Our question concerns As2H2C9S2Cl2 (P-1): which pressure yields a lattice parameter b of 8.41 Å within 0.03 Å? We proceed by running r2SCAN+D3(BJ) calculations in the unnamed plane-wave code. Since calculations could be done at 0, 0.5, 1 and 2 GPa only, the question must be answered among these values.

We begin at 0 GPa and obtain 8.57 Å. With the value too high, the relevant fact is that pressure usually shortens the lattice parameters. Accordingly the next run uses 0.5 GPa, giving 8.42 Å. This is within the tolerance, so the search ends here.